# Search over share of P replaced by As for a target volume per atom in TaP (I4_1md)

The target is a volume per atom of 17.1 Å³ for TaP (I4_1md), within 0.1 Å³. To find the share of P replaced by As that gives it, runs with PBEsol in VASP 6.6.1 were made. At present, runs can be set up at 0, 25, 50, 75 and 100 % only.

At 75 %, the first run gives 16.7 Å³. With the value below the target and only one run so far, a second run at 50 % is needed. It yields 16.3 Å³.

At 100 %, on the opposite side, the result is 17.1 Å³. Since the result falls within the tolerance of the target, the search ends.